Tuning the minimum direct gap of HfS2 (CdI2 type) by number of layers

To pin down the number of layers at which HfS2 (CdI2 type) had a minimum direct gap of 2.024 eV, within 0.006 eV, a series of PBE runs was made in CP2K. The structures used here had first been relaxed with PBE+D3(BJ). Only a fixed set of settings was available for the simulations: 1, 2, 3 and 4 layers.

The search began at 1 layer, which gave 2.093 eV.

The first run had used the setting at one end of the range, and its value came out too high. That left only settings on one side, so the next run used 3 layers, which gave 2.021 eV. That was close enough to 2.024 eV, and the search ended after two runs.